### Finding the pressure that gives Mg4Zn3O7 (R3m) a chosen density

For Mg4Zn3O7 (R3m), we search for the pressure that gives a density of 5.00 g/cm³ within 0.01 g/cm³. The calculations use PBE in VASP. The available settings are 0, 2, 4 and 8 GPa, and no others.

A first calculation at 0 GPa gives 4.88 g/cm³. So far the result is too low, and pressure raises the density. The search therefore continues with 2 GPa and obtains 4.94 g/cm³. A linear estimate from the last two runs places the target near 4.0 GPa. We run at 4 GPa, the closest setting available, and obtain 5.00 g/cm³. The result meets the target within the tolerance, and the search stops after three runs.

The following table gathers all runs from this section in the order of their execution.

| pressure (GPa) | density (g/cm³) |
|---|---|
| 0 | 4.88 |
| 2 | 4.94 |
| 4 | 5.00 |